Among 9 crystals that contain tin, a crystal with a density of states near the Fermi level of 0.17 states/eV per atom, within 0.01 states/eV per atom, is sought. Candidates are calculated one after another with LDA+SOC, using VASP. The underlying structures are those obtained from an earlier relaxation with PBEsol.

For all candidates, the mean atomic mass is available beforehand, as listed below.

| candidate | structure | mean atomic mass (u) |
|---|---|---|
| Si3Sn2Pb3 | P3m1 | 118 |
| GeSnPbC | P3m1 | 103 |
| TaGeSnC | P3m1 | 96 |
| MgSnBi2 | R3m | 140 |
| NaSn | P4/mmm | 71 |
| Ni3Sn2S2 | R-3m | 68 |
| HgSnBi2 | R3m | 184 |
| SnGeSiC | P3m1 | 58 |
| ZnSnBi2 | R3m | 151 |

Among crystals that contain tin, earlier results indicate that a higher mean atomic mass mostly goes with a lower density of states near the Fermi level. The search uses this as a guide. Beginning with NaSn, the calculation yields a density of states near the Fermi level of 0.45 states/eV per atom. As the value is too high, a candidate with a higher mean atomic mass is selected, namely ZnSnBi2, with 151 u. Its result is 0.17 states/eV per atom. This satisfies the tolerance, so the crystal is the one sought. The search required two runs in total.